The number of layers at which GeS (Pnma) reaches a chosen electron affinity

We look for the number of layers that brings the electron affinity of GeS (Pnma) to 3.378 eV, allowing a deviation of 0.010 eV. Each run uses rVV10 in VASP. The available settings are 1, 2, 3 and 4 layers, and no other values can be run.

Starting at 3 layers, we obtain 3.623 eV. The value lies above the target, but from one run we cannot tell which way to move. A run at 4 layers gives 3.663 eV. This moved the value the wrong way. A run at 2 layers, on the other side, gives 3.564 eV. Since the last step helped but fell short, the next run goes further, to 1 layer, and gives 3.375 eV. The search is therefore complete after four runs, with the result within the tolerance.